Screening of crystals with the cubic perovskite structure that contain oxygen for a target effective electron mass

Among 10 crystals with the cubic perovskite structure that contain oxygen, a crystal with an effective electron mass of 0.507 mₑ (tolerance 0.010 mₑ) was sought. Each candidate was calculated in turn with PBEsol in the unnamed plane-wave code.

The table below records the band gap of each candidate, as obtained in earlier calculations.

```
candidate  band gap (eV)
PbZrO3              2.34
AlSbO3              1.09
CaZrO3              3.29
CaGeO3              0.87
HfGeO3              1.45
BaSnO3              0.86
ScAlO3              1.45
CaSnO3              1.71
SrHfO3              3.72
YAlO3               2.81
```

The choice was guided by earlier results for crystals with the cubic perovskite structure that contain oxygen, among which a larger band gap mostly went with a larger effective electron mass. Run one was done for CaSnO3 and gave 0.219 mₑ. Too low. The next candidate, CaZrO3, had a larger band gap (3.29 eV) and gave 0.503 mₑ. The result met the target of 0.507 mₑ within the tolerance, so this was the crystal being sought.